### Search for a specified band gap among crystals of space group C222 that contain oxygen

The objective is to find, among 12 crystals of space group C222 that contain oxygen, a crystal whose band gap is 2.53 eV within 0.20 eV. Each candidate is calculated separately with SCAN in VASP. The crystal structures used here had previously been relaxed with r2SCAN.

The mean atomic masses of the candidates are known beforehand and are tabulated below.

| candidate | mean atomic mass (u) |
|---|---|
| Ge3Sn9O16 | 55.1 |
| Sn9Pb3O16 | 69.5 |
| Si3Sn9O16 | 50.3 |
| HfTa2VO8 | 59.9 |
| ZrHfNb2O8 | 48.6 |
| Si2GeO6 | 25.0 |
| TaNbV2O8 | 42.0 |
| ZrTi3O8 | 30.2 |
| HfVMo2O8 | 45.8 |
| Si2CO6 | 18.2 |
| ZrHfTi2O8 | 41.1 |
| TiSi2O6 | 22.2 |

Within crystals of space group C222 that contain oxygen, earlier results show a smaller band gap for most of those with a higher mean atomic mass. This serves as a guide in choosing among the candidates.

The initial candidate is Sn9Pb3O16, which gives 0.41 eV.

The result lies below the target, so Ge3Sn9O16 is taken next because of its lower mean atomic mass of 55.1 u. It gives 1.74 eV.

A straight line through the last two results puts the target at a mean atomic mass of about 46.5 u. Of the remaining candidates, HfVMo2O8 comes nearest (45.8 u), and it gives 0.00 eV.

The calculation for HfVMo2O8 runs against the rule of thumb, moving the result away from the target. Other influences besides the mean atomic mass must be present. The search continues. Since the result falls short of the target, the next candidate should have a lower mean atomic mass. This is ZrTi3O8 (30.2 u), which gives 2.61 eV.

The search concludes with ZrTi3O8, whose value of 2.61 eV is within tolerance of the target of 2.53 eV.